Calculations with LDA (VWN) in FLEUR are used to locate the strain along [100] under uniaxial stress at which the Fermi velocity of TaGe2 (I4/mmm) equals 7.83 ×10⁵ m/s to within 0.01 ×10⁵ m/s. Lattice parameters and atomic positions were fixed at the values from a PBEsol relaxation. Runs are available only at 0, +1, +2 and +3 %.

A first calculation at 0 % yields 7.80 ×10⁵ m/s. The starting run, at the edge of the range, returned a value below the target. This leaves settings on a single side. The run with +2 % follows and yields 7.87 ×10⁵ m/s. The last two results, joined by a straight line, point to about +0.9 %. We run the nearest available setting, +1 %, and obtain 7.83 ×10⁵ m/s. The value falls inside the tolerance, and the search ends here.

The following table gives every run in the sequence in which it was carried out.

\begin{tabular}{lr}
\hline
strain (\%) & mean Fermi velocity (×10⁵ m/s) \\
\hline
0 & 7.80 \\
2 & 7.87 \\
1 & 7.83 \\
\hline
\end{tabular}